# Finding the share of P replaced by As that gives Au2P3 (C2/m) the wanted lattice parameter b

Which share of P replaced by As gives Au2P3 (C2/m) a lattice parameter b of 14.408 Å, within 0.050 Å? Calculations with r2SCAN in VASP settle this. We can run the calculations only at 0, 16.7, 66.7, 83.3 and 100 %.

Starting at 66.7 %, we obtain 15.214 Å. This is too high, and one run does not show which way to go, so we try 0 % next. It gives 14.436 Å. With this result inside the tolerance, the search is complete.